The question is at what share of Se replaced by S the maximum zone-centre vibration frequency of CdSe (zinc blende) equals 383.4 cm⁻¹, give or take 4.0 cm⁻¹. Each run is a Stillinger-Weber calculation in LAMMPS 22 Jul 2025. Only a fixed set of settings can be run here: 0, 25, 50, 75 and 100 %.

Run one is at 50 % and yields 368.1 cm⁻¹. That falls short of the target. A second run at 25 % should show the direction, and it gives 344.4 cm⁻¹. Going by a straight line through the last two results, the target should be near 66 %. At 75 %, the nearest setting, we get 372.9 cm⁻¹. Drawing a straight line through the last two results gives roughly 93 %. The nearest setting we can use is 100 %, and it gives 383.0 cm⁻¹. That is within the tolerance, so the search stops here.